Calculations with rVV10 in Quantum ESPRESSO 7.5 are used to find, among 10 crystals of three elements, a crystal with a maximum zone-centre phonon frequency without LO shift of 150 cm⁻¹, within 10 cm⁻¹. The candidates are treated one at a time.

Values of the volume per atom, obtained in earlier calculations, are available for all candidates and are given below.

| candidate | volume per atom (Å³) |
|---|---|
| Pb2SeS (P4/nmm) | 28.8 |
| WMoS4 (P-6m2) | 18.5 |
| NaNbS2 (P6_3/mmc) | 18.2 |
| Ge2SeS (Pmn2_1) | 23.6 |
| Rb2CaH4 (I4/mmm) | 20.6 |
| Au2Ge2Te5 (P-3m1) | 27.2 |
| Sc2Ge2Te5 (P-3m1) | 29.8 |
| WMoTe4 (P-6m2) | 26.7 |
| Ge2Sb2Te5 (P-3m1) | 31.5 |
| NaYF4 (R-3m) | 14.0 |

Among crystals of three elements, a larger volume per atom has generally been found to accompany a lower maximum zone-centre phonon frequency without LO shift in earlier results. The selection of candidates is guided accordingly.

1. As the first candidate, Pb2SeS is calculated, yielding a maximum zone-centre phonon frequency without LO shift of 179 cm⁻¹.
2. The result is above the target, which points to a crystal with a larger volume per atom. For Sc2Ge2Te5, with a volume per atom of 29.8 Å³, the value obtained is 229 cm⁻¹.
3. The result for Sc2Ge2Te5 moved away from the target, contrary to the rule of thumb, which shows that the volume per atom is not the only factor. Since the result exceeds the target, the next candidate is chosen with a larger volume per atom. This is Ge2Sb2Te5, with a volume per atom of 31.5 Å³, and its calculation yields 159 cm⁻¹.

The deviation from the target lies within the tolerance. This crystal is accordingly the one sought, found after three runs.